### A search of crystals that contain bismuth for a specified bulk modulus

We sought, among 12 crystals that contain bismuth, a crystal with a bulk modulus of 33 GPa to within 2 GPa. Candidates were calculated one after another with PBEsol using SIESTA. For each candidate, the mean nearest-neighbour distance is already available from earlier calculations and is given in the table below.

```
candidate           mean nearest-neighbour distance (Å)
AlInBi2 (R3m)                                      2.80
Li9BiSb2 (Immm)                                    2.83
Mg2Bi (P6/mmm)                                     3.09
Pd3Bi2Te2 (R-3m)                                   2.76
Li2Mg2BiAs (P-4m2)                                 2.77
AlIn3Bi2P2 (R3m)                                   2.66
Li3BiO4 (I-42m)                                    1.99
PtBi2 (Pa-3)                                       2.80
GaInBiAs (Pmm2)                                    2.63
CsBi (P4/mmm)                                      3.54
Na3BiSe4 (I-43m)                                   2.82
BiCN2F (Cmcm)                                      1.72
```

Among crystals that contain bismuth, a larger mean nearest-neighbour distance has mostly been found together with a lower bulk modulus in earlier results, and the selection of candidates was guided accordingly.

1. For Li2Mg2BiAs, the first candidate, the calculation yields 40 GPa.
2. With the value above the target, the search moved to Li9BiSb2, a crystal with a larger mean nearest-neighbour distance (2.83 Å), which gives 32 GPa.

This agrees with the target of 33 GPa within the tolerance, so this crystal is the one sought, identified after two runs.